The goal is a minimum direct gap of 1.86 eV for Ba2TiSnO6 (Pmm2), give or take 0.03 eV. The question is what biaxial strain in the (100) plane gets there. We use PBE calculations in CP2K 2026.2 to find out. Runs were possible at a fixed set of settings only. These were -2.4, -1.2, 0, +1.2 and +2.4 %.

At +2.4 %, the calculation gives 1.73 eV. The first run sat at one end of the range of settings, and its value was too low. That leaves only settings on one side. The next run uses 0 %. It gives 1.98 eV. A linear estimate puts the target at roughly +1.2 %. We try +1.2 %, the nearest setting, and get 1.86 eV. The target is reached, and the search ends after three runs.